## A target formation energy among crystals that contain aluminium

We search among 10 crystals that contain aluminium for one with a formation energy of -0.5609 eV/atom within 0.0400 eV/atom, computing one candidate at a time with PBE in VASP. The following table gives the mean nearest-neighbour distance of the candidates, as obtained in earlier calculations.

| candidate | mean nearest-neighbour distance (Å) |
|---|---|
| Al5GaAs3P3 (Cm) | 2.411 |
| AlInP2 (P-4m2) | 2.442 |
| Al5Ga3Sb3As5 (Cm) | 2.531 |
| AlGa3As3P (Cm) | 2.437 |
| ZrHfAlNi (F-43m) | 2.837 |
| AlF3 (ReO3 type) | 1.820 |
| LiCr4AlS8 (F-43m) | 2.340 |
| Al2AsP (Pm) | 2.409 |
| Al3Ga2BSb6 (P3m1) | 2.592 |
| CaAl8InCo2 (Cmmm) | 2.537 |

Among crystals that contain aluminium, a larger mean nearest-neighbour distance mostly goes with a higher formation energy, according to earlier results. We use this to pick the next candidate.

We begin with ZrHfAlNi and find 0.0274 eV/atom.

This is too high, so we take a crystal with a smaller mean nearest-neighbour distance next: Al3Ga2BSb6, whose mean nearest-neighbour distance is 2.592 Å. It gives 0.0367 eV/atom.

For Al3Ga2BSb6 the value moves the wrong way. The mean nearest-neighbour distance guides the search only in part, and we continue. Since the result is too high, we go to a smaller mean nearest-neighbour distance: AlInP2, at 2.442 Å, gives -0.4174 eV/atom.

A straight line through the two latest results points to a mean nearest-neighbour distance near 2.395 Å. Of the candidates left, Al2AsP (2.409 Å) fits best. It gives -0.5536 eV/atom.

We accept Al2AsP, which gives -0.5536 eV/atom and thus meets the target after four runs.